Which of the crystals of space group Pmmm has the required volume per atom

Given 13 crystals of space group Pmmm, we look for one whose volume per atom equals 18.08 Å³ within 0.30 Å³, calculating candidates one by one with PBE in VASP. The mean atomic mass is already known for each candidate:

\begin{tabular}{lr}
\hline
candidate & mean atomic mass (u) \\
\hline
HfAlB4 & 41.5 \\
HfSi2GeO8 & 36.3 \\
Ti4Al7Co & 36.6 \\
Fe2CoAg & 69.6 \\
Nb8C3N5 & 53.1 \\
Sm3NiHg10 & 179.7 \\
Ti2TaVSi4 & 55.0 \\
HfTi2NbSi4 & 59.9 \\
ZrTaGe2 & 104.4 \\
CrFeNi2 & 56.3 \\
MnFe2Ni7Ru2 & 65.0 \\
PtIrO4 & 75.2 \\
Cr3TlB4 & 50.5 \\
\hline
\end{tabular}

For crystals of space group Pmmm, earlier results indicate that the volume per atom is mostly larger where the mean atomic mass is higher. The choice of candidates follows this trend.

1. We begin with HfSi2GeO8 and obtain 9.77 Å³.
2. The result falls short of the target. We therefore choose ZrTaGe2, whose mean atomic mass is higher (104.4 u), and obtain 18.14 Å³.

This crystal is the one sought, and the search ends.